Search for a target minimum direct gap among crystals of four elements

The question was which of 10 crystals of four elements had a minimum direct gap of 1.440 eV, within 0.050 eV. I calculated the minimum direct gap for one candidate at a time with r2SCAN in VASP 6.6.1. The geometries came from an earlier relaxation with PBE+D3(BJ). The table below gives the known mean atomic mass of each candidate.

```json
[
  {"candidate": "BiSbTe2Se", "structure": "Cm", "mean atomic mass (u)": 132.98},
  {"candidate": "ScCuI3Br", "structure": "Cm", "mean atomic mass (u)": 94.85},
  {"candidate": "ZrSnSeS3", "structure": "P3m1", "mean atomic mass (u)": 64.18},
  {"candidate": "WMoTe2Se2", "structure": "P3m1", "mean atomic mass (u)": 115.49},
  {"candidate": "LiInPBr", "structure": "R3m", "mean atomic mass (u)": 58.16},
  {"candidate": "BiSbTe2S", "structure": "R3m", "mean atomic mass (u)": 123.60},
  {"candidate": "TiSn3Se5S3", "structure": "P3m1", "mean atomic mass (u)": 74.59},
  {"candidate": "ZrPtSe2S2", "structure": "Pm", "mean atomic mass (u)": 84.73},
  {"candidate": "HfPtSe2S2", "structure": "P3m1", "mean atomic mass (u)": 99.27},
  {"candidate": "ZnCdSn2O4", "structure": "P4mm", "mean atomic mass (u)": 59.90}
]
```

Earlier results for crystals of four elements showed that those with a higher mean atomic mass mostly had a smaller minimum direct gap, so I used that to guide the choice.

1. My first pick was TiSn3Se5S3, with a result of 0.586 eV.
2. That was too low, so I took a crystal with a lower mean atomic mass next: LiInPBr, with a mean atomic mass of 58.16 u. It gave 1.663 eV.
3. From a linear estimate based on the last two results, the target corresponded to a mean atomic mass of roughly 61.56 u. The closest remaining candidate was ZnCdSn2O4, at 59.90 u, which gave 1.461 eV.

That was within the tolerance of the target, so this crystal was the one I was looking for.